# Solution: choosing the biaxial strain in the (11-20) plane that gives NiRuGe4 (R-3m) its wanted volume per atom

For NiRuGe4 (R-3m), find the biaxial strain in the (11-20) plane at which the volume per atom comes to 17.049 Å³ within 0.010 Å³. Each run is a calculation with PBE in CP2K 2026.2. At settings other than 0, +1, +2 and +3 %, no runs are possible.

To begin, 0 % is tried, giving 16.852 Å³. Here the value is too low. It is known that stretching a crystal usually gives it more volume, so +1 % is chosen next. The run gives 16.949 Å³. Drawing a straight line through the last two results puts the target at about +2.0 %, so +2 % is run next and gives 17.044 Å³. Since this lies within the tolerance of the target value, no further runs are needed.

All runs described above are listed below in the order in which they were made.

```
strain (%)  volume per atom (Å³)
0                         16.852
1                         16.949
2                         17.044
```